Finding a crystal with a chosen elastic constant C12 among crystals that contain nickel

Calculations with r2SCAN in the unnamed plane-wave code are used to find which of 16 crystals that contain nickel reaches an elastic constant C12 of 141 GPa, within 5 GPa. We go through the candidates one by one. For every candidate, the volume per atom is already known from earlier calculations. Here they are.

| candidate | structure | volume per atom (Å³) |
|---|---|---|
| MnNiSn | P6_3/mmc | 15.275 |
| TaNiSi | half-Heusler | 14.867 |
| NiGe | CsCl type | 12.649 |
| Al2NiRh | P4/mmm | 12.517 |
| La2MnNiO6 | R-3 | 11.545 |
| ZnNi2Si | Heusler | 11.122 |
| TaNi3 | I4/mmm | 12.005 |
| NiSe | P4_2/mmc | 18.519 |
| V3Ni | Pm-3n | 12.451 |
| GaNi5P | P4/mmm | 11.252 |
| HfNiRuSi2 | I-4m2 | 14.252 |
| NiAgIr2 | P4/mmm | 14.017 |
| GaNiCu | P3m1 | 12.245 |
| NiPdSn2 | P-3m1 | 18.525 |
| Zr12MnNiTe4 | P-62m | 21.248 |
| MnGaNi2 | Heusler | 11.997 |

For crystals that contain nickel, earlier results suggest a pattern. Where the volume per atom is larger, the elastic constant C12 is mostly lower. We let this guide the search.

Our first calculation is for TaNi3. The elastic constant C12 is 218 GPa. We are above the target, so the next crystal should have a larger volume per atom. MnNiSn fits, with 15.275 Å³, and gives 138 GPa. That is close enough to 141 GPa, and the search ends with this crystal.